The goal is a volume per atom of 22.899 Å³ for BeTe (zinc blende), within 0.050 Å³. We change the biaxial strain in the (001) plane and calculate the volume per atom with LAK, using VASP. You can run the calculation at -1.6, -0.8, 0, +0.8 and +1.6 %, but at no other setting.

We start at +1.6 %. The result is 23.867 Å³. The current value is too high. Because stretching a crystal usually gives it more volume, the next setting is +0.8 %. This run gives 23.626 Å³. A straight line through the last two points crosses the target near -1.61 %. The closest setting we can run is -1.6 %. It gives 22.888 Å³. This is within the tolerance, so the search ends.